## ZrHfTi2N4 (Pmmm): setting the volume per atom by biaxial strain in the (100) plane

Using VASP 6.6.1 with PBEsol, runs for ZrHfTi2N4 (Pmmm) at different values of biaxial strain in the (100) plane are made until the volume per atom comes within 0.040 Å³ of 10.738 Å³. Of all possible settings, only -2.4, -1.2, 0, +1.2 and +2.4 % can be used in a run.

Starting point 0 % yields 10.579 Å³.
With the value too low and the fact that stretching a crystal usually gives it more volume, +2.4 % is the next setting to run. It yields 10.935 Å³.
Drawing a straight line through the two latest results puts the target at about +1.1 %, so +1.2 % is used as the nearest available setting. Result: 10.757 Å³.
That meets the target: +1.2 % gives 10.757 Å³, after three runs in total.